We search 12 films with (110) faces for a surface energy of 0.82 J/m², within 0.06 J/m², using PET-MAD-S 1.6 calculations in UPET, one candidate after another. For each candidate, the mean nearest-neighbour distance was obtained in earlier calculations. The values are collected here.

```
candidate     crystal structure    film  mean nearest-neighbour distance (Å)
HfTiC2(110)              P4/mmm   8.9 Å                               2.1749
LiCdAs(110)        half-Heusler   6.7 Å                               2.6612
HfCu(110)             CsCl type   4.5 Å                               2.6443
LiIn2Ru(110)            Heusler   4.5 Å                               2.7150
NbC(110)            zinc blende   8.6 Å                               2.0438
AlRh(110)             CsCl type   6.4 Å                               2.5504
Zr2HfN3(110)             I4/mmm   4.5 Å                               2.2412
Pd(110)                     fcc  11.1 Å                               2.7053
WMoSi4(110)                Cmme   7.8 Å                               2.4545
LuAuSn(110)        half-Heusler   9.3 Å                               2.8133
CdAg(110)             CsCl type   9.4 Å                               2.9002
HfTiSi4(110)               F222   8.4 Å                               2.5126
```

Among films with (110) faces, earlier results show that a larger mean nearest-neighbour distance mostly goes with a lower surface energy. We use this to choose the next candidate.

Starting with HfTiSi4(110), the result is 2.29 J/m².

Too high. A larger mean nearest-neighbour distance is needed, so CdAg(110) (2.9002 Å) is next, giving 0.79 J/m².

The search among the candidates therefore ends with this crystal, whose result lies within the tolerance.